At what biaxial strain in the (001) plane does Ir (fcc) reach a strain normal to the plane of 1.931 %, within 0.200 %? I addressed this with a series of r2SCAN calculations in the unnamed plane-wave code. Calculations can be carried out only at the following settings: -3, -1.5, +1.5 and +3 %.

I started the search at +3 %, which gave -2.258 %. The value obtained so far was too low. Since a crystal that is stretched in a plane usually gets thinner across it, I chose +1.5 % as the next setting, which gave -1.130 %.

A straight line through the last two runs reaches the target at about -2.6 %. The nearest available setting is -3 %, which gave 2.393 %. Since the results at -3 % and +1.5 % bracket the target, I chose -1.5 %, which lies between them. It gave 1.162 %. For the adjacent settings -3 % and -1.5 %, the results enclose 1.931 % but remain outside the tolerance. I found the closest agreement for -3 %, with 2.393 %. Linear interpolation between -3 % and -1.5 % suggests that the target corresponds to about -2.4 %.